Search among 12 films with (010) faces for a net spin moment per atom of 1.84 μB, within 0.07 μB. Method: r2SCAN in the unnamed plane-wave code, one candidate per run. Before these calculations, all structures had been relaxed with PBEsol.

Earlier calculations give the following values of density of states near the Fermi level for the candidates.

| candidate | crystal structure | film | DOS within 0.2 eV of the Fermi level (states/eV per atom) |
|---|---|---|---|
| Fe3Co5Ni5Ru2(010) | – | 9 Å, Ru at the surface | 1.06 |
| Ti2Ru2SO7(010) | – | 13 Å, S at the surface | 0.52 |
| Hf2V2SeO7(010) | – | 13 Å, Se at the surface | 0.26 |
| CrW2MoN4(010) | Cm | 7.1 Å | 0.40 |
| MnCrAs2(010) | – | 12 Å, Cr at the surface | 0.56 |
| GdY5(010) | Amm2 | 3.6 Å | 1.18 |
| Fe3Ni5Pd2B10(010) | – | 7 Å, Pd at the surface | 0.34 |
| MnFe2Ni3B3(010) | – | 8 Å, Mn at the surface | 0.41 |
| FeCoCu(010) | – | 8 Å, Cu at the surface | 0.60 |
| ScMnNi2P2(010) | Pmc2_1 | 13.7 Å | 0.54 |
| MnFeCo(010) | – | 8 Å, Mn at the surface | 0.71 |
| Mn2CoNiP2(010) | P2_1/m | 6.8 Å | 0.48 |

The choice relies on earlier results for films with (010) faces: where the density of states near the Fermi level is higher, the net spin moment per atom is mostly larger.

1. The search begins with Fe3Co5Ni5Ru2(010), which gives 1.54 μB.
2. Below target. GdY5(010), whose density of states near the Fermi level is higher at 1.18 states/eV per atom, gives 1.85 μB.

This crystal is the one sought. Search complete.